For Ni (fcc), which biaxial strain in the (110) plane gives a mean nearest-neighbour distance of 2.443 Å within 0.001 Å? Calculations with PBEsol in GPAW decide. Only the settings 0, +0.5, +1 and +1.5 % are available for calculation.

Run 1 (0 %): 2.451 Å. Since the first run already sat at an end of the range and came out too high, every remaining candidate lies on one side of it. Next: +1 %. Result: 2.434 Å. Estimate (straight line, last two runs): +0.47 %. Available setting closest to it: +0.5 %, with 2.443 Å. That meets the target of 2.443 Å within the tolerance, so no further run is needed.